This run series determines the biaxial strain in the (100) plane at which the minimum direct gap of HfSnO4 (Cmmm) reaches 1.992 eV, within 0.010 eV. Each run is a PBE calculation in VASP 6.6.1. Calculations are restricted to the settings -0.8, 0, +0.8 and +1.6 %.

At 0 %, the first run gives 2.152 eV. This value is too high. A single run does not show which direction lowers it. A second run is therefore made at -0.8 %. It gives 2.237 eV. The last two results define a straight line. This line meets the target at about +1.51 %. The next run uses the nearest setting, +1.6 %, and gives 1.986 eV. The result 1.986 eV at +1.6 % meets the target. In total, three runs were made.

Each run of the workflow has one row in the table below. The rows keep the order of the runs.

```
strain (%)	minimum direct gap (eV)
0	2.152
-0.8	2.237
1.6	1.986
```